Finding a crystal with a chosen change in volume per atom among point defects in crystals that contain selenium

The question is which of 11 point defects in crystals that contain selenium has a change in volume per atom of -0.770 %, within 0.090 %. The change in volume per atom is calculated for one candidate at a time with r2SCAN+D3(BJ) in the unnamed code.

The following table shows the distance to the site's neighbours for each candidate. The values come from earlier calculations.

| candidate | crystal structure | defect | mean distance to neighbours (Å) |
|---|---|---|---|
| Bi2SeO2 | I4/mmm | Sb-doped, cell of 25 atoms | 3.57 |
| WTeSe | P-6m2 | Nb-doped, cell of 24 atoms | 2.76 |
| WMoSe2S2 | P3m1 | P-doped, cell of 48 atoms | 2.41 |
| InSe | P6_3/mmc | Cd-doped, cell of 32 atoms | 2.67 |
| TaSn2Se4S2 | P3m1 | Cl-doped, cell of 36 atoms | 2.80 |
| WSe2 | P6_3/mmc | 12.5% Rh | 2.56 |
| TiPt3Se7S | Pm | Cl-doped, cell of 24 atoms | 2.54 |
| Hf2TeSeS2 | P3m1 | Zr-doped, cell of 24 atoms | 2.64 |
| Ga2AgAsSe2 | I-4m2 | Zn-doped, cell of 30 atoms | 2.44 |
| ZnHg3Se2S2 | Pmm2 | As-doped, cell of 32 atoms | 2.49 |
| Ga3InTeSe3 | P3m1 | 8.33% Bi | 2.68 |

The choice of candidate follows a rule for point defects in crystals that contain selenium. In earlier results, a larger distance to the site's neighbours mostly came with a larger change in volume per atom.

1. The search starts with Cl-doped TiPt3Se7S. The result is -0.471 %.
2. The target is lower. Hence Zn-doped Ga2AgAsSe2 is tried, whose distance to the site's neighbours is smaller at 2.44 Å. Its value is -0.416 %.
3. The calculation for Zn-doped Ga2AgAsSe2 did not bring the target closer. Clearly the distance to the site's neighbours does not decide alone. The search continues. As the result exceeds the target, we turn to a crystal with a smaller distance to the site's neighbours, namely P-doped WMoSe2S2 (2.41 Å), which yields -0.692 %.

This crystal is the one that was looked for.